## Tuning the effective hole mass of Ga3InSe2S2 (P3m1) by biaxial strain in the (0001) plane

The aim is to find the biaxial strain in the (0001) plane that brings the effective hole mass of Ga3InSe2S2 (P3m1) to 0.170 mₑ, to within 0.006 mₑ. Calculations use PBE+D3(BJ) in VASP. Runs can only be done at 0, +1, +2 and +3 %.

At +1 %, the first result is 0.248 mₑ. The value is above the target. With only one point, the direction is unclear, so we try +2 % and get 0.210 mₑ. Next, a linear estimate: about +3.1 %. The nearest available setting is +3 %, and it gives 0.168 mₑ. Since this falls within the tolerance, no further run is needed.